Biaxial strain in the (0001) plane as a route to a target volume per atom in Zn3TeSeS (P3m1)

The question here is the biaxial strain in the (0001) plane at which Zn3TeSeS (P3m1) attains a volume per atom of 22.96 Å³, within 0.02 Å³, and it is answered by calculations with PBEsol in VASP. Runs could be performed at -1.5, -1, -0.5 and 0 % and at no other settings.

The first run, at 0 %, gives 23.11 Å³. The value so far was too high. Since stretching a crystal usually gives it more volume, the next run moved to -1 %, which gave 22.80 Å³. A straight line through the last two runs reaches the target at about -0.48 %. The nearest available setting is -0.5 %, which gives 22.95 Å³. That result is within the tolerance, and no further runs were needed.